We have 9 crystals of space group Pm that contain nitrogen, and we want the one whose bulk modulus comes to 139.43 GPa, give or take 4.00 GPa. Each candidate gets its own SevenNet-l3i5 calculation in SevenNet.

Each candidate's formation energy is already known from earlier calculations, and the table collects them:

```
candidate      formation energy (eV/atom)
Zr2Hf4C3N3                          -1.42
Al4PN3                              -1.02
Mg2ZnAl2Si3N8                       -1.03
Hf4V2C3N3                           -1.16
AlGa2BAs2N2                         -0.19
Si2Ge3SnN8                          -0.28
V2W3C2N3                            -0.52
HfTiCr2N2                           -0.77
Hf4Cr2C3N3                          -0.94
```

Earlier results for crystals of space group Pm that contain nitrogen show that those with a higher formation energy mostly have a lower bulk modulus, and we use this to guide the choice.

1. We start with HfTiCr2N2, and its bulk modulus comes out as 176.85 GPa.
2. The result exceeds the target. The next choice, V2W3C2N3, has a higher formation energy of -0.52 eV/atom and gives 362.38 GPa.
3. That went the wrong way: V2W3C2N3 took us away from the target. The formation energy is only a rough guide. Since the value is too high, AlGa2BAs2N2 is calculated next for its higher formation energy of -0.19 eV/atom. The result is 73.53 GPa.
4. From the last two results, a straight line says we need a formation energy of roughly -0.27 eV/atom. Among the remaining crystals, Si2Ge3SnN8 is nearest with -0.28 eV/atom. Its result is 140.15 GPa.

Si2Ge3SnN8 meets the target with 140.15 GPa. That took four runs.